Finding a crystal with a chosen mean nearest-neighbour distance among crystals of space group R3m

Which of 10 crystals of space group R3m has a mean nearest-neighbour distance of 2.5769 Å, within 0.0400 Å? We calculate the mean nearest-neighbour distance with HSE06 in VASP 6.6.1, one candidate after another. The mean atomic mass of each candidate is already known and appears in the following table.

```
candidate,mean atomic mass (u)
ZnAlSbSe,73
GaBN2,27
SnPbTe2,145
AlGa3Sb3P,79
CuSiPS,39
Mg2Zn3Se4S,59
ZnAlSeN,46
CuSiBiS,83
SnSiO4,35
AgBiS2,95
```

The choice follows a trend from earlier results for crystals of space group R3m: where the mean atomic mass is higher, the mean nearest-neighbour distance is mostly larger as well. Our first calculation, for CuSiPS, gives a mean nearest-neighbour distance of 2.1681 Å. This is too low, so we turn to a crystal with a higher mean atomic mass: ZnAlSbSe, with 73 u, which gives 2.5165 Å. A straight line through the last two results puts the target at a mean atomic mass of about 79 u. Of the remaining candidates, AlGa3Sb3P comes closest, with 79 u, and gives 2.5134 Å. With AlGa3Sb3P, the search moves away from the target instead of toward it, so the mean atomic mass is not the only factor. Since the result is too low, the next candidate has a higher mean atomic mass. We choose CuSiBiS (83 u) and obtain 2.3200 Å. The result for CuSiBiS moves away from the target, against the rule of thumb, so the mean atomic mass does not decide the matter on its own. Since the result is too low, the next candidate has a higher mean atomic mass. We choose AgBiS2 (95 u) and obtain 2.5786 Å. The result matches the target within the tolerance, which identifies this crystal as the one sought.